The aim is to find the pressure at which LiMgAs (half-Heusler) has a mean nearest-neighbour distance of 2.5514 Å to within 0.0100 Å. Each run is a PET-OMat-S calculation in UPET. Runs are restricted to 0, 5, 10 and 20 GPa, with no intermediate settings possible.

At 20 GPa, the first calculation yields 2.4645 Å. The value so far is too low. Since pressure usually brings the atoms closer together, the next run uses 10 GPa, which gives 2.5479 Å. With the result this close to 2.5514 Å, within the tolerance, no further runs are needed. The search took two runs.